# Search over pressure for a target band gap of Sr2ZnMoO6 (Fm-3m)

At which pressure does the band gap of Sr2ZnMoO6 (Fm-3m) reach 2.155 eV, within 0.006 eV? TPSS calculations in VASP 6.6.1 are used to find out. The geometries come from a prior relaxation with PBE. No settings other than 0, 2.5, 5 and 7.5 GPa can be run.

Starting from 5 GPa gives 2.118 eV. This is too low, and one run does not show which way to go. A second run at 2.5 GPa gives 2.155 eV. This meets the target within the tolerance, which ends the search.